Using SIESTA 5.4.2 with PW91, candidates from 16 crystals of three elements are calculated one by one until one has an effective electron mass of 1.176 mₑ within 0.090 mₑ.

Each candidate's minimum direct gap, known from earlier calculations, is shown in the table.

```json
[
  {"candidate": "ScBiO3", "structure": "R3c", "minimum direct gap (eV)": 3.0},
  {"candidate": "BaAu2O4", "structure": "I4_1/a", "minimum direct gap (eV)": 1.4},
  {"candidate": "Na5I2Cl3", "structure": "C2/m", "minimum direct gap (eV)": 3.6},
  {"candidate": "LaOF", "structure": "P4/nmm", "minimum direct gap (eV)": 4.6},
  {"candidate": "ScAlO3", "structure": "R3c", "minimum direct gap (eV)": 4.8},
  {"candidate": "Si5GeN8", "structure": "I-4", "minimum direct gap (eV)": 3.5},
  {"candidate": "Al3Sb2As", "structure": "I-4m2", "minimum direct gap (eV)": 0.9},
  {"candidate": "Na3BrCl2", "structure": "P-6m2", "minimum direct gap (eV)": 4.0},
  {"candidate": "AlInAs2", "structure": "R3m", "minimum direct gap (eV)": 0.3},
  {"candidate": "Cd6SeS5", "structure": "P3m1", "minimum direct gap (eV)": 0.9},
  {"candidate": "MgZnO2", "structure": "P-4m2", "minimum direct gap (eV)": 2.0},
  {"candidate": "K4AgCl5", "structure": "Immm", "minimum direct gap (eV)": 3.0},
  {"candidate": "RbAuSe", "structure": "Cmcm", "minimum direct gap (eV)": 2.0},
  {"candidate": "LiBiTe2", "structure": "R-3m", "minimum direct gap (eV)": 1.1},
  {"candidate": "LuTaO4", "structure": "P2_1", "minimum direct gap (eV)": 3.2},
  {"candidate": "NaBiSe2", "structure": "R-3m", "minimum direct gap (eV)": 1.3}
]
```

The choice is guided by earlier results for crystals of three elements: where the minimum direct gap is larger, the effective electron mass is mostly larger too.

A first calculation, for Na5I2Cl3, returns 0.348 mₑ.

With the value too low, ScAlO3 is tried next for its larger minimum direct gap of 4.8 eV. Result: 3.362 mₑ.

Drawing a straight line through the last two points suggests a minimum direct gap of roughly 3.9 eV, so Na3BrCl2 (4.0 eV) is next. It gives 0.384 mₑ.

Linear estimate: a minimum direct gap near 4.2 eV. The closest remaining candidate is LaOF at 4.6 eV, which yields 1.221 mₑ.

With a result matching 1.176 mₑ, this crystal is the one looked for. It took four runs.